Here the minimum direct gap of Ge (P4_32_12) should come out at 1.285 eV, within 0.060 eV. The unknown is the thickness of a hydrogen-capped film with (001) faces. We search for it with PBEsol runs in VASP. The calculations used structures already relaxed with a different method, PBE. Runs are only possible at 3.6, 5.4, 7.2 and 9 Å.

Run one, at 3.6 Å, returns 2.724 eV. Starting at an extreme setting gave a value that was too high. Only one direction is now open. The next run uses 7.2 Å and returns 1.455 eV. We have not gone far enough. The next run is at 9 Å, a step further on. It returns 1.316 eV. That lies within the tolerance. The search is complete after three runs.